The search seeks, among 8 crystals of three elements, one with a density of states near the Fermi level of 0.45 states/eV per atom to within 0.03 states/eV per atom, calculating each candidate in turn with WC+SOC in FLEUR MaX-R8.1. Structures had previously been relaxed with PBE. Each candidate's mean atomic mass, known in advance, is given below.

```
candidate	mean atomic mass (u)
CoNi2Sn6 (I4/mmm)	99
TaVMo (P3m1)	109
TaNbMo (P3m1)	123
CuPdSn (I4/mmm)	96
NiCuSn (I4/mmm)	80
W2MoSi6 (C2/m)	70
CoNi2Si6 (I4/mmm)	38
CoNi2Ge6 (I4/mmm)	68
```

Among crystals of three elements, a higher mean atomic mass has mostly gone with a higher density of states near the Fermi level in earlier results. The choice of candidates follows this rule.

1. The first candidate, CoNi2Ge6, gives a density of states near the Fermi level of 0.41 states/eV per atom.
2. To raise the result, W2MoSi6, with a higher mean atomic mass of 70 u, is calculated next: 0.09 states/eV per atom.
3. With W2MoSi6 the result moved away from the target, so mean atomic mass is an imperfect guide. Since the value is too low, CuPdSn follows, with its higher mean atomic mass of 96 u. The result is 0.37 states/eV per atom.
4. The last two results, joined by a straight line, point to a mean atomic mass near 103 u. Among those left, CoNi2Sn6 at 99 u is closest, and it gives 0.44 states/eV per atom.

It is thus the crystal sought, found after four runs.